## Selection of crystals that contain nitrogen by band gap

The question addressed here is which of 11 crystals that contain nitrogen has a band gap of 0.94 eV, within 0.07 eV. The band gap is calculated for one candidate at a time with PBEsol in Quantum ESPRESSO 7.5.

The table below gives the mean atomic mass, known in advance, for every candidate.

| candidate | mean atomic mass (u) |
|---|---|
| TaMo2CN2 (Cm) | 68.81 |
| Mn3NiN (P4/mmm) | 47.50 |
| Mg2SiGeN4 (Pc) | 25.67 |
| TaGaPb2N4 (P4mm) | 90.14 |
| NaAg2BN2 (I4/mmm) | 46.26 |
| CsReN2F2 (C2/c) | 64.19 |
| TiTa2Nb3N6 (Cm) | 64.38 |
| InSiCN (P3m1) | 42.23 |
| Ta4Cr2N3 (C2/m) | 96.65 |
| ScAlIn2N4 (P3m1) | 44.70 |
| Sr2HN (R-3m) | 47.56 |

The choice of candidates rests on earlier findings for crystals that contain nitrogen, according to which their mean atomic masses and band gaps mostly vary in opposite directions.

The first calculation concerns TiTa2Nb3N6 and yields a band gap of 0.00 eV.

Since the value falls short of the target, the search turns to a crystal with a lower mean atomic mass, namely NaAg2BN2 (46.26 u). The result is 0.00 eV.

This result is too low, so a crystal with a lower mean atomic mass is taken next: Mg2SiGeN4, whose mean atomic mass is 25.67 u. It gives 3.41 eV.

According to a straight line through the two most recent results, the target corresponds to a mean atomic mass of about 40.58 u. The candidate closest to this value is InSiCN, with 42.23 u, and it produces 1.55 eV.

The value lies above the target. The next candidate is therefore ScAlIn2N4, with a higher mean atomic mass of 44.70 u, and its calculation yields 0.97 eV.

This crystal thus satisfies the condition of the search, which ends here.